For Zn2SeS (Pmn2_1), the share of Zn replaced by Cd is sought at which the lattice parameter c equals 6.861 Å to within 0.020 Å. The calculations employ Stillinger-Weber and were run in LAMMPS. The available settings are limited to 0, 25, 50, 75 and 100 %, and calculations at intermediate values are not possible.

The initial run was made at 50 % and produced 6.616 Å. To determine the direction of change, given that the value is too low, a second run was made at 0 %. It produced 6.395 Å. The last step went in the wrong direction, so the next run was made on the other side, at 75 %. It gave 6.728 Å. The direction of the last step was correct, but its size was not sufficient. Proceeding further to 100 % gave 6.857 Å. The search is therefore complete, having required four runs in total.